The task is to find the pressure at which MgPbS2 (R3m) has a density of 4.997 g/cm³, within 0.030 g/cm³, using SevenNet-0 calculations in SevenNet 0.13.0. The search is confined to 0, 2, 4, 6 and 8 GPa, as these are the only settings at which runs can be made.

Starting at 0 GPa, the calculation gives 4.327 g/cm³.

The result so far is too low, and physics points the way: pressure raises the density. Moving accordingly to 4 GPa gives 4.734 g/cm³.

Going by a straight line through the last two runs, the target should be near 6.6 GPa. The nearest setting, 6 GPa, produces 4.904 g/cm³.

A linear estimate puts the target at about 7.1 GPa. With 8 GPa as the closest available setting, the calculation returns 5.057 g/cm³.

Neither 6 GPa nor 8 GPa lands within the tolerance, although these neighbouring settings give results on either side of 4.997 g/cm³. The nearer one is 8 GPa, with 5.057 g/cm³. Interpolating in a straight line, the target would be reached at about 7.2 GPa.